The runs below search 11 crystals that contain phosphorus for one whose band gap is 0.98 eV, allowing 0.06 eV either way. Each run covers one candidate and uses LDA in PySCF 2.15.1. The crystal structures had been relaxed with r2SCAN before these calculations were made.

The search uses the mean atomic mass of each candidate, already known and given in this table.

```
candidate	mean atomic mass (u)
InB2PN2 (P3m1)	32.57
In2AsP (P3m1)	83.88
Al3InP4 (I-42m)	39.96
AlP (zinc blende)	28.98
Al3As2P (I-4m2)	43.63
Ag3PS3 (R3c)	64.39
MoP (WC type)	63.46
TaNbAsP (Imm2)	94.94
CsKSn2P2 (P3m1)	78.56
InP (wurtzite)	72.90
Ag6AsPS6 (R3)	67.53
```

Within crystals that contain phosphorus, previous results show an opposite trend between the two properties: as the mean atomic mass increases, the band gap mostly decreases. The next candidate is chosen with this in mind. For the first candidate, Ag3PS3, the calculation gives 1.09 eV. The last result is too high, so a crystal with a higher mean atomic mass is next: Ag6AsPS6, whose mean atomic mass is 67.53 u. It gives 1.01 eV. The search stops here, since this crystal is the one that was looked for.